Which share of O replaced by Se brings CaO (rock salt) to the target lattice parameter a?

Here we search for the share of O replaced by Se at which the lattice parameter a of CaO (rock salt) equals 5.575 Å to within 0.050 Å, using LDA in SIESTA 5.4.2. Calculations are only available at the following settings: 0, 25, 50, 75 and 100 %.

At 25 %, the first run gives 5.076 Å. That is too low, and one run does not tell us which way to go, so we try a second run at 0 %. It gives 4.714 Å.

Following a straight line through the last two runs, the target falls at about 59 %. So the next run is at 50 %, the nearest available setting, giving 5.377 Å. A linear estimate based on the last two runs gives about 65 %. The closest available choice is 75 %, which yields 5.608 Å. The run at 75 % gives 5.608 Å, which meets the target. The search took four runs.